Which of 11 crystals of space group I-4m2 has a band gap of 1.98 eV, within 0.07 eV? To find out, the band gap is calculated with r2SCAN in GPAW 26.7.0, one candidate at a time. What earlier calculations tell us about the formation energy of the candidates is summarised in this table.

\begin{tabular}{lr}
\hline
candidate & formation energy (eV/atom) \\
\hline
AlIn2As2P & -0.4649 \\
In3As2P & -0.3891 \\
CaMgHN & -0.7042 \\
TiBN2Cl & -1.0042 \\
Al3As2P & -0.6688 \\
Ga2InAsP2 & -0.4330 \\
GeSnO4 & -1.7168 \\
GaSb & 0.0555 \\
Y2H2C & -0.3409 \\
TaMoN & -0.7215 \\
ScGeBiTe4 & -0.4817 \\
\hline
\end{tabular}

For crystals of space group I-4m2, previous calculations show that those with a higher formation energy usually have a smaller band gap, and the search makes use of this trend.

For ScGeBiTe4, the first crystal tried, the result is 0.00 eV. The result falls short, which calls for a crystal with a lower formation energy. The choice falls on GeSnO4, at -1.7168 eV/atom, and the calculation gives 1.98 eV. That falls inside the tolerance, so this is the crystal the search set out to find.